For InClO (single layer), the biaxial strain in its plane is sought at which the electron affinity comes to 5.06 eV, with a tolerance of 0.02 eV. Each run uses PBE as implemented in GPAW. The available runs are restricted to the settings -1.2, 0, +1.2 and +2.4 %.

The initial run is made at 0 % and gives 5.10 eV. The value is too high, but one run alone does not indicate the direction of change, so a second run follows at +1.2 %, giving 5.23 eV. The last change went in the wrong direction. The next run is therefore placed on the other side, at -1.2 %, and gives 4.98 eV. No available setting reproduces the target of 5.06 eV within the tolerance. It lies between the results for the neighbouring settings -1.2 % and 0 %, of which 0 % is closer, with 5.10 eV. Linear interpolation between the two gives about -0.4 %.

The runs described above are listed below in the order in which they were performed.

| strain (%) | electron affinity (eV) |
|---|---|
| 0 | 5.10 |
| 1.2 | 5.23 |
| -1.2 | 4.98 |